In this exercise I search 9 crystals of four elements for a minimum direct gap of 0.79 eV, within 0.10 eV, calculating one candidate at a time with r2SCAN in VASP 6.6.1.

Here is the mean nearest-neighbour distance of each candidate, as known from previous calculations.

```
candidate             mean nearest-neighbour distance (Å)
ZrSi2GeO8 (P-1)                                      1.81
Cd5PbSe3S3 (P3m1)                                    2.60
SiGeSnO6 (P2)                                        1.69
K3SeO4F (I4/mcm)                                     2.12
Al4As2PN (R3m)                                       2.22
YScIn2N4 (Pm)                                        2.32
GaInAsP (Pmn2_1)                                     2.43
SrPt2PbO6 (P-6m2)                                    2.17
Al3Ga2In2Sb7 (I-4m2)                                 2.70
```

Earlier results for crystals of four elements show that those with a larger mean nearest-neighbour distance mostly have a smaller minimum direct gap. I use this to choose the next candidate.

Starting with YScIn2N4, I find 1.61 eV. This is too high, so I take a crystal with a larger mean nearest-neighbour distance next: Cd5PbSe3S3, whose mean nearest-neighbour distance is 2.60 Å. It gives 1.34 eV. I need a lower value, so I go to a crystal with a larger mean nearest-neighbour distance. For Al3Ga2In2Sb7, with 2.70 Å, I get 0.81 eV. That fits 0.79 eV within the tolerance, and the search ends after three runs.